Which share of Hf replaced by Ti gives ZrHf3O8 (P-42m) the wanted band gap

At what share of Hf replaced by Ti does the band gap of ZrHf3O8 (P-42m) reach 3.265 eV, within 0.090 eV? Calculations with PBEsol in Quantum ESPRESSO answer this. Only 0, 33.3, 66.7 and 100 % can be used as settings.

The first calculation is done at 33.3 %. It gives 3.450 eV. The value is above the target. A second run at 100 % is needed to find the direction. It gives 2.460 eV. The results at 33.3 % and 100 % bracket the target. 66.7 % lies between them and is tried next. The result is 2.999 eV. The results for 33.3 % and 66.7 % lie on either side of 3.265 eV. These two settings are neighbours, so nothing lies between them. Neither is close enough. 33.3 % comes closest, with 3.450 eV. Interpolating in a straight line gives about 47 %.